The question is which of 16 crystals of three elements has a band gap of 2.2 eV, within 0.2 eV. We calculate the band gap one candidate at a time with PBEsol+DMFT in w2dynamics 1.1.5 on the bands of Quantum ESPRESSO 7.5. All structures used here come from an earlier relaxation with HSE06. The calculations assume a paramagnet at 600 K. We already have the mean atomic mass for all candidates, as shown in the table.

\begin{tabular}{lrr}
\hline
candidate & structure & mean atomic mass (u) \\
\hline
Au2MoO4 & spinel & 79.13 \\
NbCoGe & half-Heusler & 74.82 \\
NbCuN2 & R-3m & 46.12 \\
TiZnO3 & R3c & 32.25 \\
MnSnO3 & R-3 & 44.33 \\
CoAs2O6 & P-31m & 33.86 \\
NiMoO4 & Cmcm & 36.44 \\
RhSbSe & P2\_13 & 101.21 \\
TiPtGe & half-Heusler & 105.19 \\
La2NiS4 & I4/mmm & 66.39 \\
Ag2MoO4 & spinel & 53.67 \\
TiGeO4 & I-4 & 30.75 \\
MnZnF6 & Fm-3m & 29.29 \\
Mg2NiO3 & Immm & 25.88 \\
Y2NiO4 & I4/mmm & 42.93 \\
LiVO3 & R-3 & 21.18 \\
\hline
\end{tabular}

Among crystals of three elements, those with a higher mean atomic mass mostly have a smaller band gap, judging by earlier results. That shapes which candidate we try.

Our first run is on Au2MoO4, which gives 1.0 eV. Too low. Next is Ag2MoO4, whose mean atomic mass is lower at 53.67 u, and it gives 2.1 eV. That matches the target of 2.2 eV, and the search ends with this crystal.